**Minimum direct gap among crystals of space group P3m1**

The search looked for a minimum direct gap of 1.76 eV, within 0.09 eV, among 12 crystals of space group P3m1. Each candidate was calculated in turn in VASP 6.6.1 at the TPSS level. Structural relaxation had been done beforehand with PBEsol.

Each candidate's mean atomic mass had been known before the search and is given here.

\begin{tabular}{lr}
\hline
candidate & mean atomic mass (u) \\
\hline
MgCd2S3 & 57.55 \\
MgZn2CdO4 & 41.43 \\
LaScO3 & 46.37 \\
MgCd5Se6 & 88.35 \\
MgCd5Te6 & 112.66 \\
GaAlP2 & 39.66 \\
Si4GeC5 & 24.50 \\
CdZnS2 & 60.48 \\
Ga2InP3 & 57.86 \\
Cd3TeSe2 & 103.80 \\
MgCd5S6 & 64.89 \\
Cd2SeS & 83.96 \\
\hline
\end{tabular}

Among crystals of space group P3m1, a higher mean atomic mass had mostly gone with a smaller minimum direct gap in earlier results. The choice was guided by this.

1. For the first candidate, MgCd5Se6, the result was 1.06 eV.
2. The result was too low, so a crystal with a lower mean atomic mass was taken next: MgCd5S6, whose mean atomic mass is 64.89 u. It gave 1.61 eV.
3. Drawing a straight line through the previous two results pointed to a mean atomic mass of about 58.49 u. Among those left, Ga2InP3 (57.86 u) was closest. Its result was 0.90 eV.
4. Contrary to the rule of thumb, Ga2InP3 gave a value further from the target. The mean atomic mass alone did not decide the outcome. To raise the value, GaAlP2 was calculated next, its mean atomic mass being 39.66 u and thus lower. The result was 1.80 eV.

As this crystal met the target of 1.76 eV, it was taken as the result of the search.